A search among crystals that contain platinum for a chosen density

We search 12 crystals that contain platinum for a crystal whose density is 11.0 g/cm³ to within 0.3 g/cm³. Each candidate is calculated separately with PET-OMat-S, using UPET 0.3.1.

The mean atomic mass of each candidate is already known and is listed below.

| candidate | mean atomic mass (u) |
|---|---|
| FeCo2Pt (Pmm2) | 92.2 |
| AgAu2Pt3 (C2) | 181.2 |
| TiCoPtMo (F-43m) | 99.5 |
| YPtSb (half-Heusler) | 135.2 |
| Fe2Co7Pt (P3m1) | 71.9 |
| Al8Ag2PtRu (C2) | 60.6 |
| FePtSi4 (R-3m) | 60.5 |
| Al3Pt2 (P6_3/mmc) | 94.2 |
| Ni2PtRu2Si10 (R3m) | 53.0 |
| Fe2Co2NiPt (Amm2) | 80.6 |
| MnNi4PdPt2 (Pmm2) | 98.3 |
| Al6Ni4CuPt (Pm) | 54.6 |

The choice is guided by earlier results for crystals that contain platinum, in which a higher mean atomic mass mostly goes with a higher density.

Starting with Al8Ag2PtRu, we obtain 6.0 g/cm³.

Since the result is below the target, the next candidate should have a higher mean atomic mass. We choose MnNi4PdPt2 (98.3 u), which gives 12.6 g/cm³.

A linear estimate from the last two results places the target near a mean atomic mass of 89.2 u. The nearest remaining candidate is FeCo2Pt (92.2 u), which yields 12.3 g/cm³.

This is too high, so we move to a crystal with a lower mean atomic mass: Fe2Co2NiPt, with 80.6 u. It gives 11.1 g/cm³.

So Fe2Co2NiPt is the crystal we were looking for, with a result of 11.1 g/cm³.